Dependence of the change in volume per atom of Zr2HfO6 (I4/mmm) on pressure

Calculations with r2SCAN in VASP 6.6.1 are used to find the pressure at which Zr2HfO6 (I4/mmm) has a change in volume per atom of −1.12 %, within 0.08 %. Runs are possible only at the following settings: 1.5, 3, 4.5 and 6 GPa.

A value of −2.14 % results from the initial run at 6 GPa. The first run was made at one end of the available settings, and its value was too low. Only settings on one side remain, so 4.5 GPa was run next. It gave −1.63 %. The last two runs, joined by a straight line, point to about 3.0 GPa. The nearest setting that can be used is 3 GPa, where −1.10 % is found. This lies within the tolerance of the target, and the search is stopped here.